**Matching a wanted density of states near the Fermi level among crystals of space group P6_3/mmc that contain germanium**

Among 10 crystals of space group P6_3/mmc that contain germanium, one is sought whose density of states near the Fermi level is 1.3 states/eV per atom, within 0.1 states/eV per atom. Each candidate is calculated in turn, using LDA in GPAW 26.7.0. The geometry of each crystal was relaxed beforehand, using PBEsol.

The candidates and their known values of mean atomic mass are shown below.

```json
[
  {"candidate": "CoNiGe", "mean atomic mass (u)": 63.42},
  {"candidate": "CrGe", "mean atomic mass (u)": 62.31},
  {"candidate": "MnCrGe", "mean atomic mass (u)": 59.85},
  {"candidate": "CrCoGe", "mean atomic mass (u)": 61.19},
  {"candidate": "MnCoGe", "mean atomic mass (u)": 62.17},
  {"candidate": "CrNiGe", "mean atomic mass (u)": 61.11},
  {"candidate": "LaCrGe3", "mean atomic mass (u)": 81.76},
  {"candidate": "Fe2Ge", "mean atomic mass (u)": 61.44},
  {"candidate": "Pt2Ge", "mean atomic mass (u)": 154.26},
  {"candidate": "Mn3Ge", "mean atomic mass (u)": 59.36}
]
```

For crystals of space group P6_3/mmc that contain germanium, a higher mean atomic mass mostly goes with a lower density of states near the Fermi level. The search uses this as a guide.

The first calculation is for CrGe. Its density of states near the Fermi level is 0.6 states/eV per atom. This lies below the target. A crystal with a lower mean atomic mass is tried next: Mn3Ge, at 59.36 u. The result is 1.5 states/eV per atom. The result is too high. The next candidate is MnCoGe, with a higher mean atomic mass of 62.17 u. It gives 0.8 states/eV per atom. The value is too low. So the search moves to a lower mean atomic mass. The next candidate is CrNiGe (61.11 u), which gives 0.8 states/eV per atom. This falls short of the target. The next crystal, MnCrGe, has a lower mean atomic mass of 59.85 u. Its result is 1.3 states/eV per atom. This crystal is the one sought. The search took five runs.